Tuning the shortest interatomic distance of SnSe2 (rutile) by pressure

The question is at which pressure the shortest interatomic distance of SnSe2 (rutile) reaches 2.680 Å, within 0.003 Å. It is answered by calculations with PBEsol in the unnamed code. At settings other than -2, -1, 0, 3, 7, 15, 30, 50, 75 and 100 GPa, no runs could be done.

The first run, at 0 GPa, gives 2.666 Å. The current result is too low, and pressure usually brings the atoms closer together. This fixes the side on which the next setting is chosen. At -1 GPa the calculation gives 2.674 Å. A straight line through the last two runs reaches the target at about -1.8 GPa. The nearest available setting is -2 GPa, which gives 2.681 Å. This lies within the tolerance, and the search ends after three runs.